The question is which biaxial strain in the (001) plane gives K2SnBr6 (Fm-3m) a strain normal to the plane of 0.91 %, allowing 0.20 %. It is settled by PBEsol calculations in GPAW. Calculations are available only at the following settings: -1.6, -0.8, +0.8 and +1.6 %.

At +1.6 %, the starting point, the result is -1.84 %. Given that a crystal that is stretched in a plane usually gets thinner across it, and that the present result is too low, the search continues with +0.8 %. The value there is -0.89 %. The last two runs, joined by a straight line, point to roughly -0.72 %. -0.8 % is the closest setting available and yields 0.88 %. Here the result is close enough to 0.91 % to fall within the tolerance, which ends the search.

In the table that follows, each run is given in the order it was carried out.

```
strain (%)	normal strain (%)
1.6	-1.84
0.8	-0.89
-0.8	0.88
```